The task is to find the strain along [1-100] under uniaxial stress at which Ta5VN6 (P-6) has a density of 13.01 g/cm³, within 0.01 g/cm³. The runs use r2SCAN in VASP. The set of possible settings is fixed. It consists of -0.5, 0, +0.5 and +1 %.

The search begins at 0 %, with a result of 12.98 g/cm³. Because stretching a crystal usually lowers its density and the current value is too low, the next setting to try is -0.5 %. This yields 13.01 g/cm³. At -0.5 % the value is 13.01 g/cm³. The target is met after two runs.